**Finding the biaxial strain in its plane that gives BiSbTeSe2 (single layer) a set minimum optical phonon frequency**

At which biaxial strain in its plane would the minimum optical phonon frequency of BiSbTeSe2 (single layer) come to 43.80 cm⁻¹, within 0.20 cm⁻¹? We answered this with r2SCAN runs in the unnamed code. Only the settings -2, -1, 0, +1 and +2 % were accessible to the calculations.

A first run at -2 % gave 45.36 cm⁻¹.

Because the first run, at an extreme setting, already gave a value that was too high, the search could only move in one direction. 0 % came next and gave 44.25 cm⁻¹.

Following a straight line through the previous two runs to about +0.8 %, we ran at the nearest setting, +1 %, and obtained 43.10 cm⁻¹.

No available setting reached the target of 43.80 cm⁻¹ within the tolerance. It lay between the results for the neighbouring settings 0 % and +1 %, of which 0 % was closer at 44.25 cm⁻¹. Drawing a straight line between the two gave about +0.4 %.